At what pressure does KLiTe2 (P6_3/mmc) have a maximum zone-centre phonon frequency without LO shift of 205.3 cm⁻¹, within 3.0 cm⁻¹? PBEsol runs in GPAW are used to find out. The available settings are 0, 1.5, 3 and 6 GPa, and nothing in between can be run.

The first run, at 3 GPa, gives 221.2 cm⁻¹. Too high so far. With a single point the direction is unknown, so 0 GPa is tried next, giving 196.0 cm⁻¹. A straight line through the last two runs reaches the target near 1.1 GPa. The nearest available setting is 1.5 GPa, which gives 203.7 cm⁻¹. This lies within the tolerance. Done in three runs.